The question considered is which of 13 crystals of space group P2 reaches an effective electron mass of 1.853 mₑ, with a tolerance of 0.070 mₑ. The effective electron mass is computed candidate by candidate, with PBEsol in SIESTA 5.4.2. All calculations start from structures previously relaxed with r2SCAN. The table below lists, for each candidate, the minimum direct gap obtained in earlier calculations.

```
candidate  minimum direct gap (eV)
ZrSiGeO6                     4.716
LaYNb2O8                     3.518
Ga8As5P3                     1.040
SiGePbO6                     1.721
Hf2GeSnO8                    3.079
SnSiO4                       2.152
Al8As5P3                     1.359
HfSiGeO6                     4.626
LaScTa2O8                    4.002
LuScTa2O8                    4.019
YScTaNbO8                    3.823
ScTa2AlO8                    3.684
ZrHf2GeO8                    3.682
```

The choice of candidate is guided by earlier results for crystals of space group P2: where the minimum direct gap is larger, the effective electron mass is mostly larger as well.

1. The search starts with Ga8As5P3, which gives 0.061 mₑ.
2. Since the result is below target, LaScTa2O8 is chosen for its larger minimum direct gap of 4.002 eV. It gives 2.198 mₑ.
3. A linear estimate from the last two results places the target near a minimum direct gap of 3.524 eV. The closest remaining candidate is LaYNb2O8, at 3.518 eV, which yields 1.764 mₑ.
4. A straight line through the last two results puts the target at a minimum direct gap of about 3.617 eV. Of the remaining candidates, ZrHf2GeO8 comes nearest (3.682 eV) and gives 1.072 mₑ.
5. For ZrHf2GeO8, the value departed from the target against expectation, which indicates that the minimum direct gap is not the only relevant factor. Since the result is below target, YScTaNbO8 is chosen for its larger minimum direct gap of 3.823 eV. It gives 2.125 mₑ.
6. To bring the result down, a crystal with a smaller minimum direct gap is chosen, namely ScTa2AlO8 at 3.684 eV, and it yields 1.880 mₑ.

With this result the target of 1.853 mₑ is met within the tolerance, and this crystal is therefore the answer.